Among 13 crystals of space group Cmmm, we look for one with a maximum zone-centre phonon frequency without LO shift of 365.53 cm⁻¹ within 20.00 cm⁻¹, calculating candidates one at a time with PET-OMat-S in UPET 0.3.1.

Previously calculated mean nearest-neighbour distances of the candidates are given in the table below.

```
candidate  mean nearest-neighbour distance (Å)
ZrCoH2                                    1.96
NbFeO4                                    2.01
TiNbMo2                                   2.72
VMnO4                                     1.93
AlMo                                      2.70
Al5Co2Ru3                                 2.51
AlIn3Pt2                                  2.68
AlRe2B2                                   2.13
HfTi2N                                    2.12
Zr3VN4                                    2.24
BaCr3O4                                   2.14
HfMoS4                                    2.44
NbMoS4                                    2.41
```

For crystals of space group Cmmm, earlier results indicate that the maximum zone-centre phonon frequency without LO shift is mostly lower where the mean nearest-neighbour distance is larger. This guides the choice.

AlRe2B2 comes first and gives 739.05 cm⁻¹. Too high. The next candidate has a larger mean nearest-neighbour distance: Al5Co2Ru3, at 2.51 Å, gives 377.74 cm⁻¹. This result is within tolerance of the target, so this is the crystal sought.